A band gap of 1.273 eV, within 0.100 eV, is sought among 13 crystals that contain sodium. For this purpose, the candidates are calculated individually with GPAW at the PBEsol level. The following table lists the formation energy of the candidates as determined in earlier calculations.

```
candidate     structure  formation energy (eV/atom)
NaTa2O6           Fd-3m                     -2.3776
Na3Li3CdBr8        C2/m                     -1.5324
Na2OsBr3Cl3        Fmm2                     -0.9514
NaBiO3              R-3                     -1.2278
Na3N             P6/mmm                      0.2550
NaTlH2O2             Pm                     -1.0439
CsNa2As         Heusler                     -0.2851
NaBi3        Cu3Au type                     -0.1390
NaCuS            P4/nmm                     -0.6584
NaTaP2             R-3m                     -0.5186
NaLaZr2O6         I-42m                     -3.2397
CsK2Na           P4/mmm                      0.0207
NaNbO3              R3c                     -2.5815
```

In earlier results for crystals that contain sodium, the formation energy and the band gap mostly change in opposite directions. This relation, limited to crystals that contain sodium, served as a guide in the search.

The search is started with NaTaP2, which gives 0.000 eV. As the value falls short of the target, a candidate with a lower formation energy is chosen, namely Na3Li3CdBr8 (-1.5324 eV/atom), which yields 3.277 eV. A straight line through the last two results places the target at a formation energy of about -0.9124 eV/atom. Of the remaining candidates, Na2OsBr3Cl3 (-0.9514 eV/atom) comes closest and gives 0.000 eV. Based on a straight line through the last two values, the target lies at a formation energy of approximately -1.1771 eV/atom. The closest candidate not yet calculated is NaBiO3, at -1.2278 eV/atom, and its result is 1.300 eV. As this value lies within the tolerance of the target, the search among the crystals was concluded with this candidate.